**Strain normal to the plane of Al2SbAs (P-4m2) versus biaxial strain in the (001) plane: search for a target value**

Runs with PBE in GPAW determine at which biaxial strain in the (001) plane the strain normal to the plane of Al2SbAs (P-4m2) comes to -1.43 %, within 0.20 %. The available settings are limited to -2, -1, +1 and +2 %.

We start at +1 % and obtain -0.95 %.

The current value is too high, and a crystal that is stretched in a plane usually gets thinner across it. The search therefore moves to +2 %, which yields -1.92 %.

With the target of -1.43 % falling between the results for the neighbouring settings +1 % and +2 %, and neither within tolerance, the search ends without a match. The best available setting is +1 %, giving -0.95 %. The target would be reached at about +1.5 % on a straight line between the two.